### Search among crystals of space group Imm2 for a wanted band gap

Using VASP with PBEsol0, the band gap was computed candidate by candidate to find which of 12 crystals of space group Imm2 comes to 2.27 eV within 0.06 eV. Structural relaxation had been carried out separately with PBEsol, prior to the calculations reported here.

Already available for all candidates is the mean atomic mass, as listed here.

```
candidate	mean atomic mass (u)
Sn2Pb4Sb2O13	72.27
Ga3SbAsP	72.80
Cd3Te2Se	111.90
Mg2Hg3S5	81.07
Mg2Hg3Se5	104.52
Mg2Hg3O5	73.04
YScInN3	48.45
Hf2Pb4Sb2O13	77.97
Mg2Hg3Te5	128.84
In3SbAsP	95.35
YScBN3	31.12
YScAlN3	33.81
```

In earlier results for crystals of space group Imm2, a higher mean atomic mass usually came with a smaller band gap. Candidates were selected with this in mind.

To begin, YScInN3 is taken, giving a band gap of 2.90 eV. Too high. A crystal with a higher mean atomic mass is chosen, Hf2Pb4Sb2O13 (77.97 u), and gives 3.11 eV. Contrary to the rule of thumb, the value for Hf2Pb4Sb2O13 lies further from the target, which indicates that the mean atomic mass alone does not decide the outcome. As the value is above the target, Cd3Te2Se is chosen next for its higher mean atomic mass of 111.90 u, and it gives 2.00 eV. Joining the last two results by a straight line gives an estimated mean atomic mass of about 103.65 u, and Mg2Hg3Se5, with 104.52 u, is the closest candidate left. Its result is 1.70 eV. With Mg2Hg3Se5, the result departs from the target instead of approaching it, so the mean atomic mass cannot be the only factor. Since the value falls short, a candidate with a lower mean atomic mass comes next. That is Mg2Hg3S5 (81.07 u), which gives 2.31 eV. Because this result lies within the tolerance, this crystal is the one sought, identified after five runs.